At which biaxial strain in the (100) plane does the mean nearest-neighbour distance of FeNiW4B4 (C2/m) come to 2.0759 Å, within 0.0020 Å? This was answered with PBEsol calculations in VASP. Runs were possible only at -3, -1.5, 0, +1.5 and +3 %.

At 0 %, the first run gave 2.0887 Å. The value so far was too high. Since stretching a crystal usually moves its atoms apart, the next run used −1.5 %, which gave 2.0756 Å. This was close enough to 2.0759 Å to end the search. In total it took two runs.